# Finding the pressure that gives MgGeSn4O6 (P4mm) the wanted band gap

The goal is a band gap of 0.34 eV for MgGeSn4O6 (P4mm), within 0.03 eV. We vary the pressure and calculate each setting with LDA in CP2K. We take the structures from an earlier relaxation with rev-vdW-DF2. We can run the calculations only at 0, 1.5, 3 and 4.5 GPa.

The first run, at 0 GPa, gives 0.71 eV. Our first run sits at an extreme setting, and its value comes out too high. Only settings on one side remain, so we try 1.5 GPa next, which gives 0.48 eV.

The linear estimate from the last two runs points to about 2.4 GPa, so we run the nearest setting, 3 GPa, and get 0.32 eV. With this result inside the tolerance, the search is complete.